## Finding the biaxial strain in the (100) plane that gives Cs2PNO6 (Pm) a desired strain normal to the plane

The aim here is to find the biaxial strain in the (100) plane at which Cs2PNO6 (Pm) has a strain normal to the plane of 2.39 % to within 0.20 %. We address this with PBEsol in GPAW. Runs are available at -2, -1, +1 and +2 % and at no other settings.

Our first calculation was done at +1 %. It yields -1.23 %. The value so far is too low. Since a crystal that is stretched in a plane usually gets thinner across it, the next run moved to -2 %, which gave 2.45 %. This is close enough to 2.39 % to satisfy the tolerance, and the search stops at this point. An interpolation between the runs places a value of exactly 2.39 % at roughly -1.95 %.